At which biaxial strain in the (110) plane does the in-plane stress of AlRu (CsCl type) reach 6.5 GPa, within 0.7 GPa? We answer this with r2SCAN calculations in VASP 6.6.1. Runs are only possible at the following settings: -1.6, -0.8, +0.8 and +1.6 %.

The first run, at -0.8 %, gives -3.6 GPa. It is well established that more stretching needs more tensile stress. With the current value too low, the sensible next choice is +0.8 %, and it yields 3.3 GPa. A straight line through the last two runs reaches the target at about +1.54 %. The nearest available setting is +1.6 %, which gives 6.4 GPa. With the result inside the tolerance around the target of 6.5 GPa, the search is complete.